The shear strain between [110] and [001] that gives Pd (fcc) a chosen mean nearest-neighbour distance

This entry finds the shear strain between [110] and [001] at which the mean nearest-neighbour distance of Pd (fcc) reaches 2.741 Å, within 0.002 Å. Calculations with PBEsol in VASP 6.6.1 supply each value. Only the settings 0, +1.12, +2.25 and +3.38 % are available for this search.

A first run at +1.12 % returns 2.729 Å.

Too low so far. Since one run cannot show the direction, the search tries 0 % next, which gives 2.740 Å. With this result inside the tolerance, the search concludes after two runs.